### Reaching a target lattice parameter c in Cu2PbAsP (P4mm) by adjusting the pressure

We seek the pressure at which Cu2PbAsP (P4mm) has a lattice parameter c of 7.313 Å, to within 0.005 Å. The answer comes from PET-OMat-S calculations run in UPET 0.3.1. The accessible settings are limited to 0, 2, 4, 6 and 8 GPa.

Starting at 0 GPa, the calculation returns 7.371 Å.

The value so far is too high. It is known that pressure usually shortens the lattice parameters. The next run therefore uses 4 GPa, which gives 7.311 Å. With this value the target is reached within the tolerance. The search is complete.